## Finding the thickness of a film with (110) faces that gives NiSi2 (fluorite) a wanted density of states near the Fermi level

At which thickness of a film with (110) faces does NiSi2 (fluorite) have a density of states near the Fermi level of 0.305 states/eV per atom, within 0.002 states/eV per atom? We answer this question with PBE calculations in the unnamed plane-wave code. The calculations are possible at 5.8, 9.6, 13.5 and 17.3 Å and at no other setting.

We begin with a run at 9.6 Å, which gives 0.336 states/eV per atom. Because the result is too high and one run gives no direction, we add a run at 17.3 Å, which yields 0.304 states/eV per atom. This lies within the tolerance of the target, so the search ends after two runs.